### Determining the share of Sc replaced by Ga that yields a target lattice parameter a in ScN (zinc blende)

Calculations with LDA in Quantum ESPRESSO are used to find the share of Sc replaced by Ga at which the lattice parameter a of ScN (zinc blende) matches 4.49 Å, with a tolerance of 0.02 Å. Runs were possible at 0, 25, 62.5, 75 and 100 % only, and the discussion below is confined to these settings.

The first calculation, at 0 %, gives 4.80 Å.

An extreme setting was chosen for the first run, and the result exceeds the target. Consequently the search is confined to one side of the range. The next run, at 25 %, returns 4.72 Å.

The straight line defined by the last two results crosses the target at roughly 97 %. The run at 100 %, the nearest setting, gives 4.46 Å.

As the target is enclosed by the results at 25 % and 100 %, the search continues at 75 %, which lies within this interval, and gives 4.55 Å.

It follows that none of the available settings satisfies the criterion. The target of 4.49 Å lies between the values obtained at 75 % and 100 %, two neighbouring settings, but each deviates by more than the tolerance. The smaller deviation belongs to 100 %, at 4.46 Å. By linear interpolation, the target would be reached at approximately 92 %.